### Search for the biaxial strain in the (0001) plane that gives Li2TaNbO6 (R3) the wanted in-plane stress

For Li2TaNbO6 (R3), the biaxial strain in the (0001) plane was sought at which the calculated in-plane stress equals -2.872 GPa within 0.400 GPa. All runs used PBEsol in Quantum ESPRESSO 7.5. Runs are restricted to -1.6, -0.8, +0.8 and +1.6 %.

The search begins at +0.8 %, where the result is 1.773 GPa. So far the result is too high, and more stretching needs more tensile stress. The search therefore moves to -0.8 %, where the value is -1.863 GPa. From a straight line through the two most recent results, the target should be met at roughly -1.24 %. At -1.6 %, the nearest available setting, the result is -3.869 GPa. For the neighbouring settings -1.6 % and -0.8 %, the results lie on either side of -2.872 GPa, yet neither is close enough. The search therefore ends without a match. The nearest result, -3.869 GPa, belongs to -1.6 %, and a linear estimate puts the target at about -1.20 %.